My aim is a crystal among 11 crystals of space group C2/m with a formation energy of -1.079 eV/atom, give or take 0.100 eV/atom. I run PW91 calculations in SIESTA for one candidate after another. The table below gives the volume per atom of each candidate, as known from earlier calculations.

```
candidate  volume per atom (Å³)
Ge8Se5S3                  22.42
BaMoP2O8                  14.51
Ta2I                      21.86
Al2PtRh                   14.87
Zn6Se5S                   19.09
Al2CuRh                   14.06
Sn6Se5S                   27.91
Lu2O3                     13.21
Ta2Cl                     18.23
Al2CoRh                   13.47
Ta2Br                     19.65
```

Earlier results for crystals of space group C2/m show that those with a larger volume per atom mostly have a higher formation energy, and I used this to guide my choice.

I started with Ta2Br. Its formation energy comes out as 0.128 eV/atom.

Since the result is too high, I moved to BaMoP2O8, whose volume per atom is smaller at 14.51 Å³. The result is -2.357 eV/atom.

Drawing a straight line through the two latest results suggests a volume per atom of roughly 17.15 Å³. The closest remaining crystal is Ta2Cl, at 18.23 Å³, which yields -0.091 eV/atom.

A straight line through the last two results puts the target at a volume per atom of about 16.61 Å³. Of the remaining candidates, Al2PtRh comes nearest (14.87 Å³), and it gives -0.768 eV/atom.

None of my four runs produced the crystal I was after. The results and the search rule place its volume per atom between 14.51 Å³ and 14.87 Å³, and no untried candidate on my list has a value there. The closest was Al2PtRh, with -0.768 eV/atom.